Using PBE in VASP, we searched for the strain along [010] under uniaxial stress giving a uniaxial stress of -1.68 GPa for TaNbSe3 (P2_1/m), to within 0.40 GPa. The available runs covered -3, -1.5, +1.5 and +3 % and no other settings.

We started at +3 %, which gave 3.46 GPa. Because more stretching needs more tensile stress, and the value so far was too high, we moved to +1.5 %. It gave 1.65 GPa. From a straight line through the last two points, the target lay at about -1.3 %. The run at -1.5 %, the nearest setting, gave -1.83 GPa. This was within the tolerance, and the search ended after three runs.